It is asked which of 15 crystals that contain indium has a band gap of 0.574 eV, within 0.070 eV. The band gap is calculated with WC in Quantum ESPRESSO 7.5 for one candidate at a time. Relaxation of the crystal structures had been carried out with PBEsol before the present calculations were made.

The table below lists the known mean atomic mass of each candidate.

```json
[
  {"candidate": "InAu3", "structure": "Pmmn", "mean atomic mass (u)": 176.4},
  {"candidate": "Al2InSbP2", "structure": "P3m1", "mean atomic mass (u)": 58.7},
  {"candidate": "InGaZnO4", "structure": "R3m", "mean atomic mass (u)": 44.8},
  {"candidate": "Sc2InN3", "structure": "I-4m2", "mean atomic mass (u)": 41.1},
  {"candidate": "InBi", "structure": "P4/nmm", "mean atomic mass (u)": 161.9},
  {"candidate": "Al3Ga2InAs6", "structure": "Cm", "mean atomic mass (u)": 65.4},
  {"candidate": "Y2AlInN4", "structure": "P3m1", "mean atomic mass (u)": 47.0},
  {"candidate": "GaIn3N4", "structure": "Cm", "mean atomic mass (u)": 58.8},
  {"candidate": "ScAl2In3N6", "structure": "P31m", "mean atomic mass (u)": 44.0},
  {"candidate": "InCuPt2", "structure": "P4/mmm", "mean atomic mass (u)": 142.1},
  {"candidate": "YSc2InN4", "structure": "P4/mmm", "mean atomic mass (u)": 43.7},
  {"candidate": "GaIn2P3", "structure": "P3m1", "mean atomic mass (u)": 65.4},
  {"candidate": "ScInO3", "structure": "R3c", "mean atomic mass (u)": 41.6},
  {"candidate": "Al3InAs4", "structure": "Cm", "mean atomic mass (u)": 61.9},
  {"candidate": "YScInN3", "structure": "Imm2", "mean atomic mass (u)": 48.5}
]
```

In earlier results for crystals that contain indium, the band gap mostly falls as the mean atomic mass rises, a higher mean atomic mass going with a smaller band gap. This trend guides the selection.

A value of 0.000 eV results for InBi, the first candidate. Since the value falls short of the target, a candidate with a lower mean atomic mass is chosen, namely InCuPt2 (142.1 u). The calculation yields 0.000 eV. To raise the result, a crystal with a lower mean atomic mass is required, and Al3Ga2InAs6, with 65.4 u, is selected. It gives 0.551 eV. The result lies within the tolerance of the target, so this is the crystal that was looked for, and the search is concluded after three runs.